# Screening crystals of space group I4/mmm for a chosen minimum direct gap

The task is to find, among 14 crystals of space group I4/mmm, a crystal with a minimum direct gap of 0.7 eV, give or take 0.1 eV. We compute the candidates one by one with revTPSS in VASP 6.6.1. Earlier calculations give the volume per atom of each candidate. They are listed below.

```json
[
  {"candidate": "Pb3Te2Se", "volume per atom (Å³)": 32.74},
  {"candidate": "Mg3Zn2O5", "volume per atom (Å³)": 9.61},
  {"candidate": "Rb2Li2Br2O", "volume per atom (Å³)": 24.68},
  {"candidate": "Sr2SiO4", "volume per atom (Å³)": 12.14},
  {"candidate": "Sr2SnO4", "volume per atom (Å³)": 15.08},
  {"candidate": "CsAuBr3", "volume per atom (Å³)": 35.08},
  {"candidate": "Ca2GeO4", "volume per atom (Å³)": 11.83},
  {"candidate": "Sr2PbO4", "volume per atom (Å³)": 16.59},
  {"candidate": "Rb2K2Br2O", "volume per atom (Å³)": 34.40},
  {"candidate": "Sc3In2N5", "volume per atom (Å³)": 12.03},
  {"candidate": "SnPb4Te5", "volume per atom (Å³)": 33.69},
  {"candidate": "Sr2ZrO4", "volume per atom (Å³)": 15.62},
  {"candidate": "Al2GaN3", "volume per atom (Å³)": 8.75},
  {"candidate": "Cs2Rb2Br2O", "volume per atom (Å³)": 42.05}
]
```

Among crystals of space group I4/mmm, volume per atom and minimum direct gap mostly move in opposite directions: a larger volume per atom tends to mean a smaller minimum direct gap. This guides our choice.

The search begins with Rb2K2Br2O. The result is 1.3 eV. Too high. Next is Cs2Rb2Br2O, whose volume per atom is larger, at 42.05 Å³. The result is 0.7 eV. The result meets the target of 0.7 eV, so this is our crystal.